For BeSe (zinc blende), the density is to reach 4.5 g/cm³, within 0.1 g/cm³. The pressure needed for this is found with PBEsol calculations in VASP 6.6.1. The calculations cover only the settings 0, 4, 8 and 12 GPa.

Starting at 8 GPa, the value is 4.7 g/cm³.

The result so far is too high. Since pressure raises the density, the next setting is 0 GPa. It gives 4.3 g/cm³.

By a linear estimate from the last two runs, the target lies at about 4.0 GPa. The next run is at 4 GPa, the closest setting. It gives 4.5 g/cm³.

The result is close enough to the target. The search took three runs.